Tuning the mean nearest-neighbour distance of MgZnO2 (R-3m) through the biaxial strain in the (0001) plane

It is to be determined at which biaxial strain in the (0001) plane a mean nearest-neighbour distance of 2.152 Å ± 0.001 Å is obtained for MgZnO2 (R-3m). PBE calculations are run in VASP 6.6.1 for this. The runs are restricted to 0, +0.75, +1.5 and +2.25 %.

At 0 %, a value of 2.137 Å is found in the first run.

It is known that stretching a crystal usually moves its atoms apart. With the current value too low, the search was therefore moved to +1.5 %, which gave 2.153 Å.

With this, the target of 2.152 Å is met within the tolerance, and the search is ended.